Finding a suitable effective hole mass among crystals of two elements

This example searches 9 crystals of two elements for an effective hole mass of 0.216 mₑ, within 0.020 mₑ. Using GPAW with PW91, we calculate the candidates one by one. For each candidate, the band gap is known from earlier calculations:

| candidate | structure | band gap (eV) |
|---|---|---|
| SiC | zinc blende | 1.41 |
| GaP | zinc blende | 1.45 |
| GeTe | R3m | 0.58 |
| TiO2 | fluorite | 1.13 |
| AlN | rock salt | 4.41 |
| Mg3As2 | Pn-3m | 0.55 |
| MgO | wurtzite | 3.47 |
| ZnS | zinc blende | 1.99 |
| InP | zinc blende | 0.44 |

Earlier results for crystals of two elements show that those with a larger band gap mostly have a larger effective hole mass, and this guides the choice of candidates.

We begin with ZnS. Its effective hole mass comes out as 0.363 mₑ.

This is too high, so a crystal with a smaller band gap comes next: SiC, with 1.41 eV. It gives 0.491 mₑ.

The rule of thumb does not hold for SiC, whose result lies further from the target. Clearly more than the band gap counts here, and we continue. To bring the value down, the next candidate needed a smaller band gap, so I took InP (0.44 eV), which gave 0.091 mₑ.

A linear estimate from the two most recent results suggests a band gap of roughly 0.74 eV. The closest candidate left is GeTe, at 0.58 eV, which yields 0.213 mₑ.

This matches the target within the tolerance, so this crystal is the one we were looking for.